We look for the pressure at which K2TaNbO6 (Fm-3m) has a minimum direct gap of 2.18 eV. A deviation of up to 0.01 eV is accepted. The calculations use r2SCAN in VASP 6.6.1. The available settings are limited to 0, 2.5, 5 and 7.5 GPa.

The first run is at 0 GPa. It gives 2.15 eV. The first run was made at a setting at one end of the range, and its value was too low, so only settings on one side remain. The next run therefore uses 2.5 GPa, which gives 2.18 eV. The result falls inside the tolerance. The search is complete.